Searching crystals that contain zinc for a wanted minimum direct gap

We're looking through 9 crystals that contain zinc for a minimum direct gap of 1.67 eV, with a tolerance of 0.05 eV. The minimum direct gap of each candidate is calculated with PBEsol+U in Quantum ESPRESSO 7.5 as we go. Just so it's clear where the structures come from, they had been relaxed with PBE beforehand, not with the method used for these values.

Each candidate comes with a known mean atomic mass:

```
candidate   structure  mean atomic mass (u)
Mg3ZnO4         Pm-3m                  25.3
ZnHgS2           P3m1                  82.5
MgZnSe2          P3m1                  61.9
MgZnTe2          P3m1                  86.2
Mg2Zn2CdO5        R3m                  37.2
MgZnO2           P3m1                  30.4
ZnSnO2           P3m1                  54.0
Mg2Zn3O5          R3m                  32.5
ZnCdSe2           R3m                  83.9
```

So for crystals that contain zinc, earlier results say the mean atomic mass and the minimum direct gap mostly move in opposite directions. A higher mean atomic mass tends to mean a smaller minimum direct gap, and we pick on that basis. The search opens with MgZnO2, with a minimum direct gap of 1.82 eV. The result exceeds the target, and the search turns to a higher mean atomic mass. The choice is Mg2Zn3O5, at 32.5 u, which yields 1.65 eV. So this is the crystal we were looking for.